Finding the biaxial strain in the (001) plane that gives SrTiO3 (cubic perovskite) a desired in-plane stress

For SrTiO3 (cubic perovskite), we searched for the biaxial strain in the (001) plane that brings the in-plane stress to 3.22 GPa, allowing a deviation of 0.60 GPa, using PET-OMAD-S as implemented in UPET 0.3.1. Runs are available at -1.6, -0.8, +0.8 and +1.6 % and at no other settings.

A first run at -1.6 % returns -6.44 GPa. The value so far is too low. Since more stretching needs more tensile stress, the next run moved to -0.8 %, which gave -3.07 GPa. A straight line through the last two runs reaches the target at about +0.69 %. The nearest available setting is +0.8 %, which gives 2.82 GPa. This is close enough to 3.22 GPa to satisfy the tolerance, and the search stops at this point.